The aim here is to find the biaxial strain in the (100) plane at which Ni6Cu2AuSn3 (Immm) has a volume per atom of 13.545 Å³, within 0.030 Å³. The volume per atom was calculated with PBEsol in VASP. Only the settings -2, -1, 0, +1 and +2 % are accessible in these calculations.

The search begins at -2 %, with a result of 13.057 Å³. Our value is too low. We know that stretching a crystal usually gives it more volume, so the next setting to try is -1 %, and it yields 13.185 Å³. Fitting a straight line to the last two points gives an estimate of about +1.8 %. The next run is at the nearest available setting, +2 %, and gives 13.560 Å³. This is within the tolerance, so the search is complete.